## Finding the biaxial strain in the (100) plane that gives TiCoMo (Ima2) the wanted volume per atom

Goal: find the biaxial strain in the (100) plane that brings the volume per atom of TiCoMo (Ima2) to 13.55 Å³ within 0.03 Å³, using PBEsol calculations in the unnamed plane-wave code. My runs are limited to -1.2, 0, +1.2 and +2.4 %.

Starting point: 0 %, with a result of 13.72 Å³.

It is known that stretching a crystal usually gives it more volume. The value I have is too high, so I stepped to -1.2 % on the appropriate side and obtained 13.53 Å³.

This is close enough to the target of 13.55 Å³, and the search ends after two runs.

For exactly 13.55 Å³, interpolation between the runs gives roughly -1.07 %.